This section looks for the share of Sn replaced by Ge that gives Sn (Ia-3) a lattice parameter a of 7.99 Å, within 0.05 Å. All runs use r2SCAN in GPAW. Calculations are available only at 0, 25, 50, 75 and 100 %.

The first run is at 25 %. It gives 7.74 Å.

This is below the target. A second point is needed to see the trend. At 0 % the value is 8.00 Å.

This is within the tolerance. The search ends here.